The aim of this search is to identify, among 13 crystals that contain copper, one whose phonon-limited resistivity at 300 K equals 9.4 μΩ cm to within 1.0 μΩ cm. Each candidate was calculated individually with the unnamed code at the r2SCAN level. For reference, the values of Drude plasma energy obtained in earlier calculations are summarised below for all candidates.

| candidate | structure | Drude plasma energy (eV) |
|---|---|---|
| TiTaCu | P4/nmm | 5.22 |
| Al3Cu2Ru | P4/mmm | 5.59 |
| AlCuW | Imma | 3.27 |
| Cu2Ru | Immm | 6.47 |
| Cu2SnSb | P-6m2 | 7.17 |
| TiAlCuIr | F-43m | 3.91 |
| AlCuRh | half-Heusler | 5.51 |
| CuAgSn | half-Heusler | 8.37 |
| InCu4Au | F-43m | 7.04 |
| Cu3Ag | Cmmm | 8.82 |
| CuAgPt | half-Heusler | 3.37 |
| ZrNi4Cu | F-43m | 3.83 |
| Ti2CuW | P4/mmm | 4.72 |

For crystals that contain copper, earlier calculations indicate that the phonon-limited resistivity at 300 K is mostly lower where the Drude plasma energy is higher. This relation informed the order in which candidates were examined.

1. The first calculation, for Cu2Ru, yields a phonon-limited resistivity at 300 K of 12.8 μΩ cm.
2. The value lies above the target. The next candidate, InCu4Au, has a higher Drude plasma energy of 7.04 eV and yields 9.9 μΩ cm.

The search thus ends with this crystal, whose value agrees with the target of 9.4 μΩ cm within the tolerance.